The task in this exercise is to find the share of Rh replaced by Ru that brings the lattice parameter a of ScRh (CsCl type) to 3.1876 Å, to within 0.0009 Å, using PBEsol as implemented in VASP 6.6.1. Calculations are available only at the following settings: 0, 33.3, 66.7 and 100 %.

A first calculation at 66.7 % returns 3.1723 Å. Because the result is too low and one run gives no direction, we add a run at 100 %, which yields 3.1688 Å. The value moved away from the target. Going to the other side, to 33.3 %, yields 3.1774 Å. The last step helped but did not go far enough. At 0 % the result is 3.1873 Å. Since this result is within the tolerance of the target, no further run is needed.